Adjusting pressure to reach a set mean nearest-neighbour distance for Al2GaInSbAs3 (Pm)

Objective: a mean nearest-neighbour distance of 2.507 Å ± 0.002 Å for Al2GaInSbAs3 (Pm), reached by adjusting the pressure. Method: PET-OMAD-S, run in UPET 0.3.1. The available settings are limited to 0, 1, 2 and 3 GPa, and no runs are possible in between.

At 0 GPa, the first calculation yields 2.520 Å. Status: the value is too high. It is known that pressure usually brings the atoms closer together. Setting 1 GPa lies on the side this indicates, and its result is 2.506 Å.

This is within tolerance of the target, and the search ends. Interpolation gives approximately 0.93 GPa for an exact value of 2.507 Å.